Calculations with PBEsol in Quantum ESPRESSO serve to locate the pressure at which BaTiO3 (P4mm) reaches a lattice parameter c of 4.053 Å, within 0.006 Å. Runs are possible at 0, 2, 4 and 8 GPa only, so the answer has to be one of these settings.

Starting at 2 GPa, the calculation gives 4.010 Å. The value so far is too low. Since pressure usually shortens the lattice parameters, the next setting is 0 GPa, which gives 4.049 Å. With this value inside the tolerance, the search stops after two runs.